# Selecting among films with (11-20) faces a crystal with a chosen surface energy

Here we search 13 films with (11-20) faces for one with a surface energy of 1.82 J/m², accepting a deviation of 0.07 J/m². The calculations, made one candidate at a time, use PBE in GPAW.

For each candidate, the mean nearest-neighbour distance is known from earlier calculations and is shown below.

```
candidate          crystal structure    film  mean nearest-neighbour distance (Å)
AlGa2AsP2(11-20)                P3m1   7.8 Å                                2.386
Zr2CN(11-20)                    R-3m   6.6 Å                                2.157
TaSiC2(11-20)                 P6_3mc   6.4 Å                                1.906
Ga2InBiAs2(11-20)               P3m1   4.3 Å                                2.547
Al2InSb3(11-20)                 P3m1   4.5 Å                                2.676
Ga2InSbAs2(11-20)               P3m1   6.4 Å                                2.554
Cs2GaAgCl6(11-20)              P-3m1   7.4 Å                                2.603
SiC(11-20)                     P-6m2  10.8 Å                                1.715
InCuAuSb(11-20)                 P3m1   6.5 Å                                2.658
CrCuS2(11-20)                    R3m   3.5 Å                                2.251
WSiC2(11-20)                    P3m1   6.2 Å                                1.891
In2Te3(11-20)                   R-3m   8.6 Å                                2.835
CaAl2SiPb(11-20)                P3m1   4.3 Å                                2.661
```

It helps to know a trend seen in earlier results for films with (11-20) faces: a larger mean nearest-neighbour distance usually comes with a lower surface energy. We rely on this trend when picking candidates.

To begin with, we calculate Ga2InSbAs2(11-20) and find a surface energy of 0.48 J/m². Because this is too low, the next run is for TaSiC2(11-20), a crystal with a smaller mean nearest-neighbour distance (1.906 Å). It yields 1.79 J/m². With this result we have found the crystal we were looking for, and no further candidates need to be examined.